Among 14 crystals of four elements, the one sought has a formation energy of -0.2624 eV/atom, allowing 0.0600 eV/atom. Its formation energy is obtained candidate by candidate with PBEsol in the unnamed code. Each candidate's mean atomic mass, known beforehand, is given in the following table.

```
candidate	structure	mean atomic mass (u)
TiW2SnS8	C2/m	65.89
GaIn2As2P5	R3m	60.41
Cr2FeCoO6	R3	31.48
Mg2GeSnSe6	R3	71.38
Pt2TeSeS2	P2_1	110.14
AlCoNiIr	Pmmm	84.21
Al2AgAuS4	I-4	60.88
SrCuSO	Cmcm	49.81
AlGaInP3	C222_1	50.74
Ti3SiCN3	P4mm	28.21
CoAg2GeSe4	Pmn2_1	82.90
Sc2TaNbRu4	P4/nmm	96.01
HfTaNb2N4	P-6m2	75.16
Sr2ZrNbO6	P4/mmm	45.54
```

Within crystals of four elements, earlier results link a higher mean atomic mass to a higher formation energy in most cases, which guides the choice of candidates.

AlCoNiIr comes first. Its formation energy is -0.3258 eV/atom.

With the result too low, Sc2TaNbRu4 is chosen for its higher mean atomic mass of 96.01 u. It returns -0.5566 eV/atom.

Sc2TaNbRu4 does not follow the rule of thumb: its result lies further from the target. The mean atomic mass is only part of the picture. Since the result falls short of the target, Pt2TeSeS2 follows, its mean atomic mass being higher at 110.14 u. The result is -0.2986 eV/atom.

The answer is Pt2TeSeS2, whose result of -0.2986 eV/atom meets the target after three runs.